Matching a desired density within crystals of space group I-4

Calculations with PET-MAD-S 1.6 in UPET were performed for one candidate at a time, in order to identify among 10 crystals of space group I-4 one whose density is 6.2 g/cm³, within 0.1 g/cm³. The mean atomic mass of each candidate is already known and is listed below.

| candidate | mean atomic mass (u) |
|---|---|
| Al4GaAs5 | 55.23 |
| Al4GaSb5 | 78.65 |
| Ga2HgTe4 | 121.49 |
| Al4GaP5 | 33.25 |
| CdAg2SiSe4 | 84.01 |
| Cd4SiSnO8 | 51.74 |
| Al4GaN5 | 24.77 |
| LiZnPS4 | 33.08 |
| VZn2BAs4 | 61.52 |
| LiLaW2Se8 | 95.44 |

Earlier results for crystals of space group I-4 show that those with a higher mean atomic mass mostly have a higher density. This relation was used to guide the choice of candidates.

For LiLaW2Se8, the first candidate, the calculation gave 5.8 g/cm³. This result is too low, so a candidate with a higher mean atomic mass was taken next: Ga2HgTe4, with a mean atomic mass of 121.49 u. It gave 6.2 g/cm³. This crystal was therefore identified as the one sought, after two runs.